The target is a Fermi velocity of 3.057 ×10⁵ m/s for CoNiPt (Imm2), within 0.008 ×10⁵ m/s. I varied the strain along [100] under uniaxial stress and calculated each setting with LDA in FLEUR. The geometries come from an earlier relaxation with PBEsol. That is not the method behind the values here. The settings available to me are -0.75, 0, +0.75 and +1.5 %, and nothing in between.

At 0 %, the first result is 3.105 ×10⁵ m/s.

That is too high. One run doesn't show which way to go, so I made a second one at -0.75 %. It gives 3.137 ×10⁵ m/s.

The result moved away from the target. The next run, at +0.75 % on the other side, gives 3.071 ×10⁵ m/s.

That step went the right way but not far enough. So I went further, to +1.5 %. It gives 3.032 ×10⁵ m/s.

The search ends without a match. The results for +0.75 % and +1.5 % bracket 3.057 ×10⁵ m/s, and there is no setting between these two. Still, neither is close enough. I would report +0.75 %, which gives 3.071 ×10⁵ m/s and is the closer of the two. A linear estimate puts the crossing at about +1.02 %.